I want to find the strain along [001] under uniaxial stress at which TaNbV2O8 (Immm) has a density of 6.011 g/cm³, to within 0.005 g/cm³. The runs use SevenNet-0 in SevenNet. For reference, the settings that can be run are -0.8, 0, +0.8 and +1.6 %. Values in between cannot be computed directly.

The first run, at 0 %, gives 5.981 g/cm³. So far the result is too low. It is known that stretching a crystal usually lowers its density. That points to -0.8 % as the next setting, and it gives 6.009 g/cm³. With 6.009 g/cm³ at -0.8 %, the target of 6.011 g/cm³ is met. The search used two runs.